**Search over strain along [100] under uniaxial stress for a wanted band gap of GaInO3 (Cmc2_1)**

At which strain along [100] under uniaxial stress does the band gap of GaInO3 (Cmc2_1) reach 2.330 eV within 0.010 eV? Determined by calculations with r2SCAN+D4 in VASP 6.6.1. The structures used had been relaxed with r2SCAN+D3(BJ). Runs are possible only at -1.5, -0.75, 0, +0.75 and +1.5 %.

The first run, at 0 %, gives 2.240 eV. Too low. One run does not show which way to go, so a second run at +0.75 %: 2.190 eV. By a straight line through the last two runs, the target lies at about −1.35 %. Run at −1.5 %, the nearest available: 2.329 eV. That matches 2.330 eV within tolerance, and the search stops here, after three runs.